The task is to find, among 14 crystals of space group P4/mmm that contain platinum, a crystal with a Young's modulus of 179.96 GPa, to within 6.00 GPa. Each candidate is calculated separately with SevenNet-l3i5 in SevenNet.

Known values of the formation energy from earlier calculations are given for all candidates in the table below.

```
candidate   formation energy (eV/atom)
FeCo6Pt                        -0.0540
Zr2CuPt                        -0.5432
HfCoPt6                        -0.5887
FeNi6Pt                        -0.0854
Fe2Ni5Pt                       -0.1001
Fe6CoPt                        -0.1680
Ti2CuPt                        -0.5025
Hf2CuPt                        -0.5937
Al4Co3Pt                       -0.7275
Ni9PdPt2                       -0.0539
Mn2Ni5Pt                       -0.1391
Al4Co2NiPt                     -0.7437
CoNi6Pt                        -0.0155
FePd6Pt                        -0.0085
```

For crystals of space group P4/mmm that contain platinum, earlier results link a higher formation energy to a higher Young's modulus in most cases. The choice of candidates follows this rule.

1. For Al4Co3Pt, the first candidate, the calculation gives 164.06 GPa.
2. The result falls short of the target. We pick a crystal with a higher formation energy, Hf2CuPt at -0.5937 eV/atom, and obtain 87.77 GPa.
3. Hf2CuPt went the wrong way relative to the target. The formation energy does not tell the whole story, so the search continues. Since the value is below the target, the next choice is Fe2Ni5Pt, whose formation energy is higher at -0.1001 eV/atom. The result is 183.35 GPa.

This crystal is the one that was looked for, and the search ends.